# Selecting from films that contain silicon by work function

We search 15 films that contain silicon for a work function of 4.97 eV. The tolerance is 0.04 eV. Candidates are calculated one after the other with r2SCAN in VASP 6.6.1. The mean nearest-neighbour distance of the candidates, from earlier calculations, is listed below.

| candidate | crystal structure | film | mean nearest-neighbour distance (Å) |
|---|---|---|---|
| Ni2SiGe(010) | Pmc2_1 | 11.3 Å | 2.2803 |
| PtIrSi2(100) | Pmn2_1 | 3.5 Å | 2.3678 |
| TiSiGe(100) | Fdd2 | 3.7 Å | 2.4804 |
| Pt2SiGe(100) | Pmn2_1 | 7.3 Å | 2.4021 |
| TiSi2(001) | Cmcm | 3.6 Å | 2.4346 |
| ZrTiSi3Ge(100) | C2 | 8.7 Å | 2.5141 |
| NbWSi2Ge2(100) | C2/m | 8.1 Å | 2.5765 |
| CrSi2(0001) | P6_222 | 6.3 Å | 2.4010 |
| CoSi(001) | P2_13 | 11.0 Å | 2.2910 |
| CoNiSi2(010) | Pmn2_1 | 15.5 Å | 2.2517 |
| NiRuSi2(100) | P2_1 | 9.2 Å | 2.3527 |
| Si2GeSnC2(100) | I-4m2 | 6.9 Å | 2.0031 |
| HfNi2Si2(100) | I4/mmm | 3.7 Å | 2.3079 |
| NiPtSiGe(010) | P2_1/m | 7.1 Å | 2.3096 |
| NiSi(100) | Pmmn | 7.4 Å | 2.2932 |

This trend holds for films that contain silicon in earlier results: a larger mean nearest-neighbour distance mostly means a smaller work function. It guides the next choice.

We start with TiSi2(001). It gives 4.39 eV. Since the value is too low, we try CoNiSi2(010). Its mean nearest-neighbour distance of 2.2517 Å is smaller. The result is 5.00 eV. This crystal matches the target of 4.97 eV. No further candidates are needed.